Which of 8 crystals that contain antimony has a maximum zone-centre phonon frequency without LO shift of 431.3 cm⁻¹, within 20.0 cm⁻¹? We calculate the maximum zone-centre phonon frequency without LO shift for one candidate at a time, using MACE-MPA-0 in MACE.

Earlier calculations provide a useful starting point. The table lists the bulk modulus of every candidate.

| candidate | bulk modulus (GPa) |
|---|---|
| Ga5SbP4 (I-4) | 74.49 |
| Ga6Sb5As (Cm) | 49.13 |
| LaCd2SbO6 (R-3) | 126.26 |
| AlGa7Sb2As6 (Pm) | 56.58 |
| YSb (rock salt) | 58.38 |
| Sr4RhSbO8 (C2/m) | 105.24 |
| Y2Mg3Sb4 (P-43m) | 43.41 |
| InAuSb2 (P-4m2) | 42.90 |

In earlier results for crystals that contain antimony, crystals with a higher bulk modulus mostly show a higher maximum zone-centre phonon frequency without LO shift. The choice of candidate follows this trend. First in line is Y2Mg3Sb4. The calculated maximum zone-centre phonon frequency without LO shift is 231.8 cm⁻¹. The result falls short of the target. So we look for a higher bulk modulus and take Ga5SbP4, with 74.49 GPa. Its result is 350.5 cm⁻¹. The last two results define a straight line. It reaches the target at a bulk modulus of roughly 95.65 GPa, so we take Sr4RhSbO8, with 105.24 GPa. The result is 669.5 cm⁻¹. The search ends here without a match. Judging by the results so far and the rule that guided the search, the wanted crystal should have a bulk modulus between 74.49 GPa and 105.24 GPa. None of the untried candidates falls in that range. The closest result came from Ga5SbP4, at 350.5 cm⁻¹.